At which pressure does the volume per atom of LiMg2Mn3O8 (R3m) reach 9.539 Å³, within 0.040 Å³? Runs with PBEsol in VASP answer this. Runs are restricted to 0, 5, 10 and 15 GPa, and the search is confined to these settings.

The first run, at 0 GPa, gives 9.814 Å³. It is known that pressure lowers the volume per atom. Because the current value is too high, the next run used 10 GPa and obtained 9.267 Å³.

A linear estimate puts the target at roughly 5.0 GPa, so the next run is at 5 GPa, the closest setting. It gives 9.519 Å³. That result is within the tolerance, and the search stops after three runs.